This search covers 8 crystals of three elements. The goal is a maximum zone-centre phonon frequency without LO shift of 375.6 cm⁻¹, within 20.0 cm⁻¹. Candidates are calculated one at a time with PBE in VASP.

Previous calculations provide the mean nearest-neighbour distance for all candidates. They are listed in the following table.

| candidate | structure | mean nearest-neighbour distance (Å) |
|---|---|---|
| CaMgH4 | P2_1/m | 2.02 |
| KAu3O2 | P-3m1 | 2.33 |
| Ag3I2Br | P-6m2 | 3.02 |
| PdSiGe | P4/nmm | 2.57 |
| NbMo3N4 | Pm-3m | 2.18 |
| MgZnS2 | P-4m2 | 2.39 |
| BaBe3O4 | P-62c | 1.74 |
| BiVO4 | I4_1/amd | 1.84 |

We know something about crystals of three elements from earlier results. When their mean nearest-neighbour distance rises, their maximum zone-centre phonon frequency without LO shift mostly falls. So a candidate with a larger mean nearest-neighbour distance likely has a lower maximum zone-centre phonon frequency without LO shift.

The first candidate is Ag3I2Br. Its maximum zone-centre phonon frequency without LO shift comes out as 105.1 cm⁻¹. The result is below the target. The next candidate should have a smaller mean nearest-neighbour distance. We take PdSiGe, whose mean nearest-neighbour distance is 2.57 Å. It gives 389.4 cm⁻¹. The target of 375.6 cm⁻¹ is met by PdSiGe, with 389.4 cm⁻¹. In total we made two runs.